In this section I try to find which of 12 crystals of space group P3m1 has a bulk modulus of 296.5 GPa to within 6.0 GPa, calculating the bulk modulus of one candidate after another with PBEsol in the unnamed code. From earlier calculations, the mean nearest-neighbour distance is available for every candidate, as shown in the following table.

| candidate | mean nearest-neighbour distance (Å) |
|---|---|
| AlGa2In3N6 | 1.9919 |
| MgZn3Se4 | 2.4529 |
| WSiN2 | 1.8186 |
| Al3Ga2InSb6 | 2.6736 |
| Cd6TeSeS4 | 2.5535 |
| Hg6TeSeS4 | 2.5734 |
| InCuSe2 | 2.4467 |
| Hg4TeSe2S | 2.6355 |
| B3Sb2As | 2.1653 |
| MgHg3SO3 | 2.1955 |
| Zn6TeSeS4 | 2.3509 |
| TiTaMoP3 | 2.4643 |

Since earlier results for crystals of space group P3m1 show that a larger mean nearest-neighbour distance generally comes with a lower bulk modulus, this was used as a guide in the search. The search begins with InCuSe2, for which the calculation gives 59.5 GPa. The result is too low, which points to a smaller mean nearest-neighbour distance. The next candidate is therefore WSiN2, with a mean nearest-neighbour distance of 1.8186 Å, and it gives 298.6 GPa. Since this result lies within the tolerance, this crystal is the one being looked for, and the search was complete after two runs.